### Looking for a target band gap among crystals that contain iodine

The question here is which of 13 crystals that contain iodine has a band gap of 4.156 eV, within 0.200 eV. We calculate the band gap for one candidate at a time with PBEsol in VASP.

From previous calculations, we already know the formation energy of every candidate. They are listed below.

```
candidate	formation energy (eV/atom)
NaI (rock salt)	-1.41
RbICl2 (R-3m)	-1.20
Cd2P3I (C2/c)	-0.28
Li4HI3 (Pm-3m)	-0.98
CsRbSnI5Br (Imm2)	-1.14
Ca2SbI (P3m1)	-1.30
CsRbICl (P4mm)	-1.79
SrCaPI (Pmm2)	-1.14
TaI4 (P4/mcc)	-0.58
Hg2AsI (R-3m)	-0.05
Zn2SbI (P-6m2)	-0.06
Sr2PI (R-3m)	-1.52
Cs3KIBrCl2 (P4/mmm)	-1.84
```

To choose among the candidates, we lean on earlier results for crystals that contain iodine. In those, a higher formation energy mostly came with a smaller band gap. The first candidate, CsRbSnI5Br, gives 0.000 eV. That is too low, so we pick a crystal with a lower formation energy next: Cs3KIBrCl2, whose formation energy is −1.84 eV/atom. It gives 4.083 eV. This is close enough to the target of 4.156 eV, so the search ends with this crystal after two runs.